At which biaxial strain in the (0001) plane does the volume per atom of V2CoNiSi8 (R3m) reach 13.90 Å³, within 0.03 Å³? We answer this with calculations using PBE in Quantum ESPRESSO 7.5. Only the following settings can be used in a run: -1, 0, +1 and +2 %.

The first setting tried is 0 %, which gives 14.09 Å³. At this point the result is too high. It is known that stretching a crystal usually gives it more volume. Applying this, the next setting is -1 %, and the run gives 13.88 Å³. This lies within the tolerance around the target, and the search is complete after two runs. Interpolated between the runs, the setting that gives exactly 13.90 Å³ is about -0.90 %.